Among 10 crystals with the zinc-blende structure that contain arsenic, the one with a band gap of 1.487 eV, within 0.060 eV, is sought. The band gap is calculated for one candidate at a time, with PBE in VASP. Earlier calculations give the following values of formation energy for the candidates.

```
candidate	formation energy (eV/atom)
GaAs	-0.349
AlAs	-0.488
CdAs	0.193
TlAs	0.119
NiAs	0.037
LaAs	-1.087
ErAs	-0.849
TiAs	-0.283
BAs	-0.018
InAs	-0.242
```

Earlier results are available for crystals with the zinc-blende structure that contain arsenic. They show that those with a higher formation energy mostly have a smaller band gap, and the candidates are chosen accordingly. The search begins with CdAs. It gives 0.000 eV. The value is too low. The next candidate, ErAs, has a lower formation energy (−0.849 eV/atom). For it, 0.270 eV is obtained. This is too low. So a crystal with a lower formation energy is taken next: LaAs, with −1.087 eV/atom. It gives 1.439 eV. With this crystal, the search is complete after three runs.